Here we have 13 crystals of three elements, and we want the one whose maximum zone-centre phonon frequency without LO shift is 218.17 cm⁻¹, give or take 20.00 cm⁻¹. The maximum zone-centre phonon frequency without LO shift of each candidate gets calculated with PET-OMat-S in UPET, one after the other.

The table gives the mean atomic mass for all the candidates, known beforehand.

| candidate | structure | mean atomic mass (u) |
|---|---|---|
| CdAg2Pb | F-43m | 133.8 |
| SrTiO3 | I4/mcm | 36.7 |
| FeNiSn2 | P6/mmm | 88.0 |
| SmPTe | P4/nmm | 103.0 |
| Hf2Ga6C | Fm-3m | 87.5 |
| Ga5BP6 | P3m1 | 45.4 |
| AlCo2Ag3 | P2/m | 78.1 |
| Ga5SbP6 | P3m1 | 54.7 |
| ZrWGe2 | Immm | 105.1 |
| Al3Ni4Sn | Im-3m | 54.3 |
| BeAgP | P4/nmm | 49.3 |
| YNiBi | half-Heusler | 118.9 |
| AlNi2Cu2 | R-3m | 54.3 |

So for crystals of three elements, earlier results say the mean atomic mass and the maximum zone-centre phonon frequency without LO shift mostly move in opposite directions. A higher mean atomic mass tends to mean a lower maximum zone-centre phonon frequency without LO shift, and we pick on that basis.

Our first calculation is for AlCo2Ag3, which comes to 298.81 cm⁻¹. The value is too high. A crystal with a higher mean atomic mass is taken next, FeNiSn2 (88.0 u), and gives 261.69 cm⁻¹. Drawing a straight line through these two points, the target falls near a mean atomic mass of 99.6 u. Closest among the remaining crystals is SmPTe (103.0 u), which gives 259.25 cm⁻¹. That is too high, so a crystal with a higher mean atomic mass comes next: ZrWGe2, with a mean atomic mass of 105.1 u. It gives 257.16 cm⁻¹. The result exceeds the target, and the search turns to a higher mean atomic mass. The choice is YNiBi, at 118.9 u, which yields 173.88 cm⁻¹. Between 105.1 u and 118.9 u: that's the mean atomic mass the wanted crystal should have, judging by the results and the rule we followed. Unfortunately, none of the untried candidates has a mean atomic mass in that interval, so there's nothing left to pick. Of the five runs we made, the one that got nearest was for ZrWGe2, at 257.16 cm⁻¹.